### Searching crystals that contain indium for a target formation energy

We search 11 crystals that contain indium for one with a formation energy of -1.613 eV/atom, within 0.050 eV/atom, and calculate each candidate in turn with LDA in CP2K.

We start from the volume per atom of each candidate, which earlier calculations provide. These values appear in the table below.

```
candidate,volume per atom (Å³)
AlGa2In3P6 (Cm),22.240
AlInS3 (P6_3/mmc),19.977
YSc2InN4 (C2/m),12.017
AlGaIn2As2P2 (Pmm2),23.488
In5CuSe8 (P-42m),26.442
Al2InP2N (I-4m2),17.331
Al5InAs6 (C222),23.096
ScInN2 (Pmn2_1),14.506
InAgSe2 (I-42d),26.678
GaInGe2Te6 (P312),29.506
In2CdO4 (spinel),13.691
```

We choose candidates using a trend from earlier results for crystals that contain indium: where the volume per atom is larger, the formation energy is mostly higher.

Our first calculation, for AlInS3, yields -0.900 eV/atom. Since the value is too high, we try YSc2InN4, which has a smaller volume per atom (12.017 Å³). It gives -1.705 eV/atom. A straight line through the last two results puts the target at a volume per atom of about 12.927 Å³. Of the crystals left, In2CdO4 comes nearest, with 13.691 Å³. It gives -1.646 eV/atom. This is the crystal we look for, and no further candidates are needed.